The target is a bulk modulus of 50.49 GPa, within 5.00 GPa, and the candidates are 13 crystals of 5 elements. Calculations with PET-OMat-S in UPET are run for one candidate after another.

Before the search begins, the mean nearest-neighbour distance of each candidate is taken from earlier calculations and listed in the table that follows.

| candidate | mean nearest-neighbour distance (Å) |
|---|---|
| Ga3In3SbAsP4 (Pm) | 2.4888 |
| Al4NiCuRhRu (Pm) | 2.5444 |
| Zn3Si2GeC3S3 (P31m) | 2.0592 |
| AlGa6In5Sb9As3 (Cm) | 2.6523 |
| YScAlGaN4 (Pm) | 1.9882 |
| GaB3Sb2AsP (Pm) | 2.1528 |
| SrFeSnAsO6 (R3) | 2.0146 |
| Ti4Ni2WMoSi8 (Cm) | 2.3929 |
| Sr4Sn2BiSbP4 (I4mm) | 2.6905 |
| AlGaInSbAs2 (Pmm2) | 2.5761 |
| Al2GaInSb2As2 (Fmm2) | 2.5827 |
| Mg2MnNi4RhC2 (I4/mmm) | 2.0751 |
| Ti4Ta2CrAlC4 (P-6m2) | 2.2490 |

The choice of candidates is guided by earlier results for crystals of 5 elements: there, a larger mean nearest-neighbour distance mostly comes with a lower bulk modulus.

For the first candidate, Al4NiCuRhRu, the calculation gives 161.89 GPa. The result is above the target. The search therefore moves to a crystal with a larger mean nearest-neighbour distance, Sr4Sn2BiSbP4 (2.6905 Å), which gives 40.77 GPa. By a straight line through the two latest results, the target lies near a mean nearest-neighbour distance of 2.6788 Å. So next is AlGa6In5Sb9As3, at 2.6523 Å: 43.16 GPa. The last result falls short of the target, so Al2GaInSb2As2 is calculated next, with a smaller mean nearest-neighbour distance of 2.5827 Å. It gives 51.28 GPa. This value matches 50.49 GPa within the tolerance, so this crystal is the one that was looked for.